## Searching over biaxial strain in the (0001) plane for a target in-plane stress in GaP (R-3m)

The task is to find the biaxial strain in the (0001) plane at which GaP (R-3m) has an in-plane stress of -2.6 GPa. A result within 0.3 GPa counts. We use PBE in CP2K. Our choice is limited to -1.5, -0.75, +0.75 and +1.5 %. Any other setting is outside what we can compute.

The first run is at -0.75 %. It gives -1.3 GPa. Physics tells us that more stretching needs more tensile stress. The value is too high, so we step to -1.5 %. The result is -2.7 GPa. This is within the tolerance, and the search ends. In total we made two runs.